Which of 11 crystals of two elements has a band gap of 2.1 eV, within 0.1 eV? The band gap is calculated with TASK in GPAW, one candidate at a time. All calculations use crystal structures relaxed previously with r2SCAN+D3(BJ). The mean atomic mass is already known for each candidate:

| candidate | mean atomic mass (u) |
|---|---|
| ZrS2 (CdI2 type) | 51.78 |
| GaSe (R3m) | 74.35 |
| GeS2 (P4_2/nmc) | 45.58 |
| WS2 (P6_3/mmc) | 82.65 |
| BeS (P-3m1) | 20.54 |
| InSe (R3m) | 96.90 |
| BeTe (P-3m1) | 68.31 |
| HfS2 (CdI2 type) | 80.87 |
| HgTe (P3_221) | 164.09 |
| ZnTe (R-3m) | 96.49 |
| GaS (R3m) | 50.89 |

Earlier results for crystals of two elements show that those with a higher mean atomic mass mostly have a smaller band gap. This trend guided the choice of candidates.

A first calculation for InSe yields 1.5 eV.

With the value too low, the next candidate is GaSe, with a lower mean atomic mass (74.35 u). It yields 2.2 eV.

This is the crystal sought. The search took two runs.